The aim is to find, among 14 crystals that contain germanium, one with a density of 12.7 g/cm³, within 0.2 g/cm³. Candidates are calculated one by one with PBE in VASP 6.6.1.

For every candidate the mean atomic mass is known in advance:

| candidate | structure | mean atomic mass (u) |
|---|---|---|
| Zn2GeN3 | Cmmm | 40.9 |
| Si4Ge3 | P-43m | 47.2 |
| Ge3As2 | R-3c | 73.5 |
| NiGe3 | P2_1 | 69.1 |
| PtGe | Pmc2_1 | 133.9 |
| NiGe | CsCl type | 65.7 |
| Mg2Ge2N | P-3m1 | 41.6 |
| Ga2Ge3O | P4/mmm | 62.2 |
| RuGe4P3 | Pm-3m | 60.6 |
| Ge5Sn | P6/mmm | 80.3 |
| LuGe3O | P4mm | 81.8 |
| RbGeN | P4/mmm | 57.4 |
| PtGe5 | P4/mmm | 93.0 |
| RbGe4 | Cmmm | 75.2 |

Earlier results for crystals that contain germanium suggest that a higher mean atomic mass usually comes with a higher density. The search uses this.

First: Zn2GeN3. Result: 5.4 g/cm³.

Since the value is too low, PtGe is tried next for its higher mean atomic mass of 133.9 u. It gives 12.6 g/cm³.

This crystal meets the target of 12.7 g/cm³, and the search ends after two runs.